At which pressure does the effective electron mass of ZrSnSe2S2 (P-4) come to 0.607 mₑ, within 0.010 mₑ? This is answered by LDA calculations carried out in CP2K. All structures had been relaxed with r2SCAN before the values were calculated. Calculations can be carried out only at 0, 1.5, 3, 4.5 and 6 GPa.

Starting at 4.5 GPa, the result is 0.566 mₑ.

The value is too low. To find which way to go, a run at 3 GPa is made, giving 0.614 mₑ.

This result lies within the tolerance of the target value, so no further runs were made.

An exact 0.607 mₑ would correspond to about 3.22 GPa, as interpolated between the runs.